Our target is an elastic constant C12 of 197.32 GPa, within 5.00 GPa, among 10 crystals of space group P4mm that contain tungsten. The elastic constant C12 is calculated one crystal at a time with MACE-MPA-0 in MACE. We start from known values. Earlier calculations give the following mean nearest-neighbour distances:

```
candidate,mean nearest-neighbour distance (Å)
Re2WMoO12,1.8593
TiIrRuW,2.5491
Ta3W3N4,2.1759
TaNbRu3W,2.7005
NbCr2WN2,2.0826
TiCuRuW,2.5885
TaWSi2Ge2,2.6633
TiTaW2,2.7623
TiWSi2Ge2,2.6570
W2Si3Ge,2.6069
```

The choice is guided by earlier results for crystals of space group P4mm that contain tungsten, in which those with a larger mean nearest-neighbour distance mostly have a lower elastic constant C12. We begin with TiWSi2Ge2, which gives 104.31 GPa. Too low, so we move to a smaller mean nearest-neighbour distance and try Ta3W3N4 (2.1759 Å), which gives 347.94 GPa. Drawing a straight line through the two latest results, we expect the target near a mean nearest-neighbour distance of 2.4733 Å. We take TiIrRuW (2.5491 Å) and get 199.44 GPa. So this is the crystal we wanted, and the search ends here.